**Finding the pressure at which Cs2NaYCl6 (Fm-3m) reaches a chosen effective electron mass**

Calculations with GLLB-SC in GPAW 26.7.0 are used to find out which pressure brings the effective electron mass of Cs2NaYCl6 (Fm-3m) to 1.213 mₑ, to within 0.009 mₑ. A separate method, r2SCAN, was used to relax the crystal structures before these calculations were made. No settings other than 0, 0.5, 1 and 1.5 GPa can be used in the calculations.

The first run, at 0 GPa, gives 1.388 mₑ. Since the first result was too high and it came from the setting at the very end of the range, the search had to move in the only direction left. This led to 0.5 GPa, which gave 1.320 mₑ. Drawing a straight line through the last two results puts the target at about 1.29 GPa. The closest available setting is 1.5 GPa, and there the value is 1.214 mₑ. The result is within the tolerance, so the search is complete after three runs.